## Search for a given mean nearest-neighbour distance among crystals of three elements

The question was which of 13 crystals of three elements had a mean nearest-neighbour distance of 2.7630 Å, within 0.0500 Å. The mean nearest-neighbour distance was calculated for one candidate at a time with PBE in Quantum ESPRESSO.

Below, the already known mean atomic mass is listed for every candidate.

| candidate | structure | mean atomic mass (u) |
|---|---|---|
| FeCo2Pt2 | I4/mmm | 112.77 |
| VInO4 | Cmcm | 38.29 |
| ScHfN2 | P4/mmm | 62.87 |
| CoNiSi | P3m1 | 48.57 |
| Ta2RuRe | Heusler | 162.29 |
| Ta6Si2B | P-62m | 128.08 |
| TaNbSi2 | Heusler | 82.51 |
| LiTaO3 | P4/mbm | 47.18 |
| Zn4GeO5 | R3m | 41.41 |
| CaIn10Hg | P6/mmm | 115.74 |
| Na4SiO4 | P-1 | 20.45 |
| In2Ni2Bi | P3m1 | 111.20 |
| KTlI2 | P-3m1 | 124.32 |

The choice of candidates followed earlier results for crystals of three elements, in which a higher mean atomic mass mostly came with a larger mean nearest-neighbour distance. The calculation for FeCo2Pt2, the starting candidate, gave 2.5119 Å. The value lay below the target, so Ta6Si2B, with a higher mean atomic mass (128.08 u), followed. It gave 2.5541 Å. Too low. The search moved to a higher mean atomic mass and chose Ta2RuRe, at 162.29 u, which gave 2.7591 Å. The search ended here, since this was the crystal that had been sought.